Here the goal is a density of 5.42 g/cm³, to within 0.10 g/cm³, among 10 crystals of three elements. I did the calculations one by one with r2SCAN+D3(BJ) in GPAW. The table below gives the known mean atomic mass of each candidate.

```
candidate     structure  mean atomic mass (u)
Bi2TeS2            R-3m                 121.9
Al3As2P            P3m1                  43.6
ZnGeN2            P-6m2                  41.5
NbMoSe4           P-3m1                  84.1
InB5N6            P-62m                  21.1
CsAgF2           P4/mmm                  69.7
CaAuSb     half-Heusler                 119.6
ScAlSe3            P3m1                  61.8
ZnHgSe2          P6_3mc                 106.0
GeSeS              P3m1                  61.2
```

Among crystals of three elements, a higher mean atomic mass has mostly gone with a higher density in earlier results. I relied on that when picking candidates.

The first candidate is Bi2TeS2, and its density comes out as 7.05 g/cm³.

Since the value is too high, the next choice is NbMoSe4, whose mean atomic mass is lower at 84.1 u. The result is 6.59 g/cm³.

With the value too high, the next candidate is ScAlSe3, with a lower mean atomic mass (61.8 u). It yields 4.21 g/cm³.

A linear estimate from the last two results gives a mean atomic mass of roughly 73.1 u, so I went with CsAgF2 (69.7 u), the closest left, and got 5.52 g/cm³.

So CsAgF2, at 5.52 g/cm³, meets the target of 5.42 g/cm³ after four runs.